For 11 crystals of space group P4/mmm, the longitudinal speed of sound is calculated successively with SevenNet-l3i5 in SevenNet 0.13.0 until one is found with a value of 4.53 km/s, within 0.06 km/s.

The mean nearest-neighbour distances of the candidates are known from previous calculations and are given below.

```
candidate,mean nearest-neighbour distance (Å)
TaNbC2,2.246
BaSrRu2O6,2.167
Ca2TiNbO6,2.115
NiRuGe2,2.574
CoNi6Pt,2.489
CaTaNO2,2.174
Al2NiRu,2.565
CaHf2SnO6,2.221
NiRuSi2,2.486
Ba2ZrRuO6,2.216
RbLaHf2O6,2.230
```

Earlier results for crystals of space group P4/mmm show that those with a larger mean nearest-neighbour distance mostly have a lower longitudinal speed of sound, and this tendency guides the choice of candidates.

The first calculation concerns CaTaNO2 and yields a longitudinal speed of sound of 7.14 km/s.

The value lies above the target. The next candidate is therefore Al2NiRu, with a larger mean nearest-neighbour distance of 2.565 Å, and its calculation yields 5.79 km/s.

Since the value exceeds the target, the search turns to a crystal with a larger mean nearest-neighbour distance, namely NiRuGe2 (2.574 Å). The result is 4.52 km/s.

This crystal thus satisfies the condition of the search, which ends here.